Target: a band gap of 1.79 eV ± 0.01 eV for SrTiO3 (cubic perovskite), by adjusting the biaxial strain in the plane normal to [001]. Calculations: PBEsol, the unnamed code. The calculations can be run at 0, +0.6, +1.2, +1.8 and +3 % and at no other settings.

The search begins at 0 %, with a result of 1.85 eV.

+0.6 % is tried next and gives 1.82 eV. It was the only direction left, because the first run used an extreme setting and its value was too high.

A linear estimate from the last two points puts the target near +1.20 %. We run at +1.2 %, the closest setting, and get 1.79 eV.

That is close enough to the target of 1.79 eV, and no further runs are needed.